This entry records a search for the pressure at which Al3B5As8 (Pm) attains a density of 4.70 g/cm³ to within 0.02 g/cm³, using PBE+D3(BJ) in the unnamed plane-wave code. For this question the available runs cover 0, 1.5, 3 and 6 GPa only.

A first calculation at 6 GPa returns 5.04 g/cm³.

Given that pressure raises the density, a result that is too high calls for a move toward 1.5 GPa. The run there gives 4.80 g/cm³.

A linear estimate from the last two results puts the target near -0.4 GPa, so the next run is at 0 GPa, the closest setting available, and gives 4.71 g/cm³.

With this the result falls inside the tolerance, so no further runs are needed.